The volume per atom of AlGa2AsP2 (P3m1) should come to 21.72 Å³, give or take 0.02 Å³. We vary the strain along [1-100] under uniaxial stress and compute the volume per atom with MACE-MPA-0 in MACE. We can only run the calculations at -2, -1, 0, +1 and +2 %.

At +2 %, the first run gives 21.90 Å³. Because stretching a crystal usually gives it more volume, a result that is too high calls for a move toward +1 %. That run gives 21.80 Å³. A linear estimate from the last two runs points to about +0.2 %. We run the nearest setting, 0 %, and get 21.71 Å³. The value is close enough. The search ends after three runs.

The table below lists all runs in the order they were made.

```
strain (%)  volume per atom (Å³)
2                          21.90
1                          21.80
0                          21.71
```